Using r2SCAN in VASP, we look for the pressure at which NaBr (rock salt) has a melting point of 1620.5 K, give or take 30.0 K. Melting was simulated with a machine-learned potential, and the result corrected to r2SCAN. Calculations are available only at the following settings: 0, 1.5, 3 and 4.5 GPa.

The first run, at 0 GPa, gives 977.0 K.

Since the first run already sat at one end of the range and fell short, the search can only continue in one direction. The next run uses 3 GPa and returns 1493.3 K.

The result moved toward the target without reaching it, so the next run goes further, to 4.5 GPa, and gives 1600.2 K.

Since this is close enough to 1620.5 K, within the tolerance, no further runs are needed. The search took three runs in total.